### Determination of the pressure at which HfSeS (P-3m1) attains a target density

The aim was to find the pressure at which the density of HfSeS (P-3m1) reached 7.18 g/cm³ within 0.05 g/cm³. This was determined from rev-vdW-DF2 calculations in CP2K 2026.2. The grid of settings comprised 0, 2, 4 and 8 GPa only.

A first calculation was made at 0 GPa and gave 6.80 g/cm³. The run so far had given a value that was too low. The next setting, 4 GPa, was taken on the side indicated because pressure raises the density. It yielded 7.41 g/cm³. A straight line through the last two runs reached the target at about 2.5 GPa. The nearest available setting was 2 GPa, which gave 7.15 g/cm³. The value was within the tolerance, and the search was complete after three runs.